For LaAlO3 (cubic perovskite), I want to know at which biaxial strain in the (001) plane the volume per atom equals 11.011 Å³ to within 0.030 Å³. I run VASP 6.6.1 with optB86b-vdW at a series of settings to find out. I can only run calculations at the following settings: -2, -1, 0, +1 and +2 %.

I started at 0 %, which gives 10.890 Å³. The value so far was too low. Since stretching a crystal usually gives it more volume, I moved to +2 %, on the side this points to, and obtained 11.172 Å³.

A straight line through the last two runs reaches the target at about +0.9 %. The nearest available setting is +1 %, which gives 11.030 Å³. Since this is within the tolerance, no further runs were needed.